One at a time, 15 crystals of space group Cm that contain phosphorus are calculated with r2SCAN in VASP until one has a formation energy of -0.5720 eV/atom, within 0.0300 eV/atom. The volume per atom of every candidate is already known from earlier calculations. The values are these.

\begin{tabular}{lr}
\hline
candidate & volume per atom (Å³) \\
\hline
Al5GaP4N2 & 16.64 \\
WMoAsP3 & 15.33 \\
Al2GaInSbAsP2 & 24.30 \\
GaIn4Sb4P & 31.84 \\
Nb2AsP & 16.74 \\
Ta3NbAsP3 & 16.20 \\
Zr2Hf4P5C & 17.14 \\
AlIn2AsP2 & 24.62 \\
Al4GaB3P8 & 17.01 \\
Al2GaAsP2 & 21.18 \\
Ga4P3N & 17.97 \\
AlGaIn3As3P2 & 24.91 \\
GaIn5As3P3 & 26.08 \\
In4AsP3 & 26.40 \\
Al8In2SbAs4P5 & 23.16 \\
\hline
\end{tabular}

Earlier results for crystals of space group Cm that contain phosphorus show that those with a larger volume per atom mostly have a higher formation energy. This guides the choice here, though the rule is drawn from crystals of space group Cm that contain phosphorus only.

The search starts with Al2GaAsP2, whose formation energy comes out at -0.6294 eV/atom.

Since the value is too low, Al2GaInSbAsP2 is chosen for its larger volume per atom of 24.30 Å³. Its result is -0.3945 eV/atom.

Joining the last two points with a straight line gives a volume per atom near 21.94 Å³. Al8In2SbAs4P5, with 23.16 Å³, is nearest among the rest and gives -0.5628 eV/atom.

That result meets the target of -0.5720 eV/atom, and the search stops after three runs.